This section determines the strain along [010] under uniaxial stress for which Ga2O3 (C2/m) has a volume per atom of 11.23 Å³, with a tolerance of 0.01 Å³. The calculations were done with tblite at the GFN1-xTB level. Settings other than 0, +1, +2 and +3 % cannot be run.

The first run, at +2 %, gives 11.28 Å³.

The current result is too high. Since stretching a crystal usually gives it more volume, the next run uses +1 %, on the side this indicates. It gives 11.23 Å³. The result is within the tolerance, so no further runs are needed. Total: two runs.